### Screening crystals that contain indium for a target estimated Vickers hardness

We search 10 crystals that contain indium for one with an estimated Vickers hardness of 6.36 GPa. A deviation of up to 0.10 GPa is accepted. Each candidate is calculated in turn with PET-OMAD-S in UPET.

Earlier calculations give the formation energy of each candidate. The table lists them.

```
candidate          formation energy (eV/atom)
Ga2InP3 (Imm2)                          -0.32
AlGaInN3 (P3m1)                         -0.62
In3AsPN (P3m1)                           0.04
Al4GaInP6 (C222)                        -0.47
AlGaInAs3 (P3m1)                        -0.29
Al2InP2N (P3m1)                         -0.43
AlGaInP3 (P3m1)                         -0.37
Al2In2SbAs3 (R3m)                       -0.22
Ga2InSb3 (Imm2)                         -0.10
GaIn4As5 (R3m)                          -0.20
```

Among crystals that contain indium, a higher formation energy mostly goes with a lower estimated Vickers hardness. Earlier results show this. We use it to choose the next candidate.

The first candidate is Ga2InP3. Its estimated Vickers hardness comes out at 5.62 GPa. The value lies below the target. So the next candidate should have a lower formation energy. We take AlGaInP3, whose formation energy is -0.37 eV/atom. The result is 5.51 GPa. The value for AlGaInP3 went away from the target. This contradicts the rule of thumb. The formation energy is only part of the picture. The search goes on from here. Since the result is too low, the next candidate has a lower formation energy. It is Al2InP2N, whose formation energy is -0.43 eV/atom. The calculation gives 6.35 GPa. This crystal meets the target within the tolerance. No further candidates are needed.